### Adjusting biaxial strain in the (001) plane to reach a target in-plane stress for GaInSbAs (Pmm2)

This search looks for the biaxial strain in the (001) plane at which the in-plane stress of GaInSbAs (Pmm2) equals -0.64 GPa within 0.10 GPa. Each run is a PBEsol calculation in CP2K. Only the following settings can be used for a run: -1.5, -0.75, +0.75 and +1.5 %.

Starting at -1.5 %, I get -1.19 GPa. At this point the result was too low. It is known that more stretching needs more tensile stress, so the next run used +0.75 % and gave 0.55 GPa.

A linear estimate from the last two runs puts the target near -0.79 %, so I run at -0.75 %, the closest setting available. It gives -0.58 GPa. With that, the target is met and no further runs are needed.